Runs with PBEsol in VASP are to find the biaxial strain in the (0001) plane at which the mean nearest-neighbour distance of Ga3InO6 (R3) is 1.966 Å, within 0.002 Å. The settings are limited to -2, -1, 0, +1 and +2 %.

At -2 % the result is 1.938 Å. Stretching a crystal usually moves its atoms apart. With the value too low, this points to 0 %, which gives 1.956 Å.

By a linear estimate the target lies at about +1.1 %. Next run at +1 %, the nearest setting: 1.965 Å. The target of 1.966 Å is met within tolerance, so the search stops here.